Calculations with r2SCAN in VASP are used to find the biaxial strain in the (001) plane at which the volume per atom of Ti7NiSi8 (Pm) equals 14.056 Å³ within 0.040 Å³. The available settings are -2.4, -1.2, 0, +1.2 and +2.4 %. No other setting can be run.

At 0 %, the first calculation gives 14.438 Å³. It is known that stretching a crystal usually gives it more volume. Because the current value is too high, the next run used -2.4 % and obtained 14.029 Å³. This is within the tolerance. The search is complete after two runs.